Which of 8 films with (100) faces that contain silicon has a work function of 5.0 eV, within 0.1 eV? We calculate the work function with LDA in SIESTA, one candidate at a time. The table below lists the mean nearest-neighbour distance for each candidate, taken from earlier calculations.

```
candidate        crystal structure                     film  mean nearest-neighbour distance (Å)
TiNiSi2(100)                     –   8 Å, Ti at the surface                                2.365
Zr9Si4As2(100)                   –  11 Å, As at the surface                                2.653
HfTiNi2Si4(100)                  –   8 Å, Hf at the surface                                2.376
NiPtSi2(100)                Pmn2_1                    7.0 Å                                2.288
Cu3Ag3Si2(100)                   –   7 Å, Ag at the surface                                2.465
PdSi(100)                     Pnma                   11.1 Å                                2.399
Zr3Si2(100)                      –  11 Å, Si at the surface                                2.605
Ni3SiGe2(100)                    –   8 Å, Si at the surface                                2.296
```

To choose the next candidate, we use a trend seen in earlier results for films with (100) faces that contain silicon: those with a larger mean nearest-neighbour distance mostly have a smaller work function. Starting with Zr3Si2(100), we get a work function of 3.3 eV. We need a higher result, which points to a smaller mean nearest-neighbour distance. NiPtSi2(100), with 2.288 Å, gives 4.9 eV. That is close enough to the target of 5.0 eV, so the search ends with this crystal after two runs.